Search among crystals of three elements for a specified elastic constant C12

Among 10 crystals of three elements, a crystal with an elastic constant C12 of 42.0 GPa ± 4.0 GPa is sought. Candidates are calculated one after another using SevenNet 0.13.0 at the SevenNet-l3i5+D3(BJ) level. The table below lists the mean nearest-neighbour distance of the candidates, as determined in earlier calculations.

```
candidate     structure  mean nearest-neighbour distance (Å)
AlIn2P3            P3m1                                2.447
Y3AlO6               R3                                2.039
Ga3SbO6              R3                                1.991
Sc4InN5            R-3m                                2.251
YPtSb      half-Heusler                                2.835
HgCdSe2          P6_3mc                                2.663
ScAl5N6              R3                                1.900
GaInSe2             R3m                                2.562
TiSnS4            P-3m1                                2.500
AgSbO2             P4mm                                2.150
```

For crystals of three elements, earlier results indicate that the elastic constant C12 is mostly lower where the mean nearest-neighbour distance is larger. The candidates are chosen on this basis. Starting with AgSbO2, a value of 96.3 GPa was obtained. As the last result is too high, TiSnS4, with a larger mean nearest-neighbour distance (2.500 Å), was calculated next and gave 41.1 GPa. The value falls within the tolerance, so the search was stopped at this crystal.